# Adjusting the biaxial strain in the (0001) plane to obtain a target maximum atomic spin moment for Mn3Ni3AsP2 (P-6)

To locate the biaxial strain in the (0001) plane giving a maximum atomic spin moment of 2.31 μB (within 0.01 μB) for Mn3Ni3AsP2 (P-6), a series of PBEsol calculations was run in VASP. The grid of settings comprised -2.4, -1.2, 0, +1.2 and +2.4 % only.

The first run, at −2.4 %, gave 2.27 μB. The starting run was made at the end of the available range, and its value was too low. Only settings on one side were left, and 0 % was tried next. It gave 2.34 μB. A linear estimate from the last two runs placed the target near −1.0 %, so the next run was made at −1.2 %, the closest available setting. It gave 2.31 μB. The result met the target of 2.31 μB within the tolerance, so no further runs were made.